### A target maximum zone-centre phonon frequency without LO shift among crystals of three elements

Using PBEsol in VASP 6.6.1, we work through 17 crystals of three elements, one at a time, in search of a maximum zone-centre phonon frequency without LO shift of 1316.0 cm⁻¹ within 40.0 cm⁻¹.

For each candidate, the mean nearest-neighbour distance is already known from earlier calculations:

| candidate | mean nearest-neighbour distance (Å) |
|---|---|
| KIO3 (R3m) | 2.05 |
| ZrTi2Si2 (I4/mmm) | 2.52 |
| Be3CdTe4 (Cm) | 2.48 |
| Al2CuRu (Cmme) | 2.53 |
| ZrGeO4 (Pc) | 1.87 |
| NbGaO4 (Cmmm) | 1.97 |
| LiAgH2 (Pmn2_1) | 1.83 |
| TaSbO4 (Pmn2_1) | 1.99 |
| Mg3ZnS4 (P-6m2) | 2.44 |
| Cd2TeSe (Pmn2_1) | 2.68 |
| BaMgGa (P4/nmm) | 3.07 |
| MnNiF4 (Cmmm) | 2.02 |
| K2MgH4 (I4/mmm) | 2.22 |
| NbPbO3 (cubic perovskite) | 2.19 |
| Rb2SeCl6 (Fm-3m) | 2.65 |
| MgAlPt2 (P2_1) | 2.57 |
| RbZn4As3 (P4/mmm) | 2.64 |

Among crystals of three elements, a larger mean nearest-neighbour distance mostly goes with a lower maximum zone-centre phonon frequency without LO shift, according to earlier results. The search uses this to pick the next candidate.

We begin with Cd2TeSe, which gives 181.8 cm⁻¹. We continue with ZrGeO4, whose mean nearest-neighbour distance is smaller at 1.87 Å, because the last result is too low. This yields 767.0 cm⁻¹. The result is too low. A smaller mean nearest-neighbour distance points to LiAgH2, with 1.83 Å, and the calculation gives 1303.9 cm⁻¹. This crystal meets the target of 1316.0 cm⁻¹, and the search stops.